At which biaxial strain in the (001) plane does the density of BaS (rock salt) reach 4.34 g/cm³, within 0.01 g/cm³? We answer this with PBEsol calculations in Quantum ESPRESSO 7.5. Runs can be performed at 0, +0.5, +1 and +1.5 %, but not at any intermediate setting.

The first calculation, at 0 %, yields 4.41 g/cm³. So far the value is too high. We know that stretching a crystal usually lowers its density, so the search continues with +1 % and obtains 4.34 g/cm³. This is within the tolerance, so the search ends here after two runs.